Finding the strain along [010] under uniaxial stress that gives Ag3Au (Pmmn) a set volume per atom

PBEsol calculations in VASP 6.6.1 are used to find the strain along [010] under uniaxial stress at which Ag3Au (Pmmn) has a volume per atom of 16.59 Å³, to within 0.01 Å³. The available settings are -2.4, -1.2, 0, +1.2 and +2.4 %, and no runs can be made at other values.

Run 1 at 0 % yields 16.71 Å³. So far the result is too high. Because stretching a crystal usually gives it more volume, the search moves to -2.4 %. The result there is 16.59 Å³. This is within the tolerance, so the search ends.